# Finding a crystal with a set surface energy among films with (001) faces

Among 10 films with (001) faces, I am looking for one with a surface energy of 0.74 J/m², within 0.07 J/m². I calculate the surface energy one candidate at a time with vdW-DF-cx in SIESTA.

The table below gives the mean nearest-neighbour distance of each candidate, as known from earlier calculations.

```
candidate     crystal structure    film  mean nearest-neighbour distance (Å)
MgO(001)              rock salt  10.5 Å                                 2.12
AlAu2(001)               I4/mmm  17.5 Å                                 2.74
ZnO(001)              rock salt  19.2 Å                                 2.13
NaCl(001)             rock salt   8.4 Å                                 2.81
LuBi(001)             rock salt  12.3 Å                                 3.04
Ba2SnO4(001)             I4/mmm  19.9 Å                                 2.26
Al4Ni3(001)                C2/m   9.1 Å                                 2.40
SnO2(001)                rutile   8.0 Å                                 2.04
CdSb(001)                  Pbca  12.7 Å                                 2.81
Pd(001)                     fcc   5.9 Å                                 2.73
```

For films with (001) faces, the surface energy is mostly lower where the mean nearest-neighbour distance is larger, according to earlier results. This guided my choice.

Starting with SnO2(001), I get 2.12 J/m² for the surface energy.

Since the result is too high, I moved to AlAu2(001), whose mean nearest-neighbour distance is larger at 2.74 Å. The result is 1.80 J/m².

The value is above the target. I therefore chose LuBi(001), with its larger mean nearest-neighbour distance of 3.04 Å, and got 0.72 J/m².

This crystal meets the target of 0.74 J/m², and I stopped the search here.